### A search over biaxial strain in the (0001) plane for a target mean nearest-neighbour distance in Ga2In2Se3S (P3m1)

For Ga2In2Se3S (P3m1), we look for the biaxial strain in the (0001) plane that gives a mean nearest-neighbour distance of 2.522 Å, accepting a deviation of 0.002 Å. The runs are done with the unnamed code at the PBE+D3(BJ) level. No settings other than -2, -1, 0, +1 and +2 % can be used for a run.

The first run, at 0 %, gives 2.541 Å.

Known from physics: stretching a crystal usually moves its atoms apart. With the current value too high, the search moves to -2 % and obtains 2.522 Å. The result is within the tolerance, which completes the search. In total we made two runs.